The mean nearest-neighbour distance of crystals that contain tin: selecting a candidate with a desired value

Which of 12 crystals that contain tin has a mean nearest-neighbour distance of 2.302 Å, to within 0.040 Å? To answer this, the mean nearest-neighbour distance is calculated with PBE+D3 in VASP 6.6.1 for one candidate at a time.

The following table lists the candidates together with their known mean atomic mass.

| candidate | structure | mean atomic mass (u) |
|---|---|---|
| SiSn3 | P3m1 | 96.1 |
| Ba2SnPbO6 | P4/mmm | 69.7 |
| SnH5CBr3N2 | Amm2 | 33.6 |
| Cd3Sn3Se5S | P3m1 | 93.4 |
| Sr6SnPbO2 | P4/mmm | 88.4 |
| SnO2 | I4_1/amd | 50.2 |
| CdSnAs2 | I-42d | 95.2 |
| SnSe2 | Ibam | 92.2 |
| SnO2 | P6_222 | 50.2 |
| SnH5CN2Cl3 | Amm2 | 22.5 |
| Li2AgSn2 | I4_1/amd | 71.8 |
| SnO2 | rutile | 50.2 |

The choice is guided by a trend in earlier results for crystals that contain tin: those with a higher mean atomic mass mostly show a larger mean nearest-neighbour distance.

1. For Li2AgSn2, the first candidate, the calculation yields 2.739 Å.
2. Being too high, this value points to a crystal with a lower mean atomic mass. SnO2 (I4_1/amd), with 50.2 u, is calculated next and gives 2.078 Å.
3. This result is too low, so a crystal with a higher mean atomic mass is taken next: Ba2SnPbO6, with a mean atomic mass of 69.7 u. It gives 2.276 Å.

This crystal is therefore the one sought, and the search ends.